Goal: a transverse strain of -0.44 % for ScNi6AsP3 (P-6m2), within 0.08 %, by adjusting the strain along [0001] under uniaxial stress. Calculations: PET-OMAD-S, UPET 0.3.1. Runs are possible at -2.4, -1.2, +1.2 and +2.4 % and at no other settings.

I began with -2.4 % and got 0.81 %.

The result so far is too high. Since a crystal that is stretched in one direction usually shrinks across it, I moved to +1.2 %, which gives -0.39 %. This meets the target of -0.44 % within the tolerance, and I stopped after two runs.